## Tuning the product of resistivity and mean free path of Hf (hcp) by shear strain between [0001] and [11-20]

Exercise: at which shear strain between [0001] and [11-20] does the product of resistivity and mean free path of Hf (hcp) reach 14.088 ×10⁻¹⁶ Ω m², within 0.002 ×10⁻¹⁶ Ω m²? Calculations with r2SCAN in the unnamed plane-wave code answer this. We may compute the crystal at 0, +1.5, +3 and +4.5 % and at no other setting.

A first run at +3 % yields 14.078 ×10⁻¹⁶ Ω m². Too low. A single run does not tell the direction, so we try 0 % as well and get 14.094 ×10⁻¹⁶ Ω m².

Drawing a straight line through the last two points puts the target near +1.1 %. We run the nearest setting, +1.5 %, and get 14.088 ×10⁻¹⁶ Ω m². Close enough to 14.088 ×10⁻¹⁶ Ω m², within the tolerance. Done.